## Finding the strain along [001] under uniaxial stress at which Al2GaP3 (I-4m2) reaches a target volume per atom

Target: a volume per atom of 20.34 Å³ ± 0.01 Å³ for Al2GaP3 (I-4m2). Runs with r2SCAN+D3(BJ) in GPAW vary the strain along [001] under uniaxial stress until the target is met. Runs are possible only at -0.8, 0, +0.8 and +1.6 %.

The first try uses -0.8 % and yields 20.27 Å³. The current result is too low. It is known that stretching a crystal usually gives it more volume. This points to 0 %, which gives 20.33 Å³. The value falls within the tolerance. No further run is needed.